### Biaxial strain in the (0001) plane as a control parameter for the band gap of Zn3Cd2SeS4 (R3m)

For Zn3Cd2SeS4 (R3m), the biaxial strain in the (0001) plane is sought at which the band gap comes to 1.20 eV, with a tolerance of 0.01 eV. Each run is an SCAN calculation in VASP. Structural relaxation preceded these calculations and was performed with PBEsol. Calculations are available only at -3.6, -2.4, -1.2 and 0 %.

The first run, at 0 %, gives 1.26 eV. A value that is too high at the extreme setting of the range leaves only one direction open. The search continued with -2.4 % and obtained 1.10 eV. A straight line through the last two runs reaches the target at about -0.9 %. The nearest available setting is -1.2 %, which gives 1.19 eV. The value falls within the tolerance, which ends the search after three runs.